### Target shear modulus: a search over crystals of space group Pmma

Which of 11 crystals of space group Pmma has a shear modulus of 86.3 GPa, within 6.0 GPa? The shear modulus is calculated one candidate at a time with PET-MAD-S 1.6 in UPET. The mean nearest-neighbour distance of each candidate is known from earlier calculations:

| candidate | mean nearest-neighbour distance (Å) |
|---|---|
| WMo3 | 2.737 |
| CuPdSn2 | 2.692 |
| VWB4 | 1.930 |
| SrCd4Ir | 2.810 |
| NbWPC | 2.242 |
| HfTiGe2 | 2.681 |
| Na2Mg2SbAs | 2.843 |
| TaNbPd2 | 2.706 |
| Cu3AuSn4 | 2.653 |
| SiGe | 2.385 |
| VMoC2 | 2.133 |

The choice is guided by earlier results for crystals of space group Pmma. In these, the shear modulus is mostly lower where the mean nearest-neighbour distance is larger.

The search begins with HfTiGe2. The calculated shear modulus is 36.7 GPa.

This is too low. A crystal with a smaller mean nearest-neighbour distance is next: NbWPC, with 2.242 Å. It gives 80.2 GPa.

A linear estimate from the last two results gives a mean nearest-neighbour distance of about 2.180 Å. The closest remaining candidate is VMoC2 (2.133 Å), which gives 214.6 GPa.

Result: none found. The search rule and the data collected place the mean nearest-neighbour distance of the wanted crystal between 2.133 Å and 2.242 Å. Every candidate not yet tried lies outside this range. The closest value was NbWPC's, at 80.2 GPa.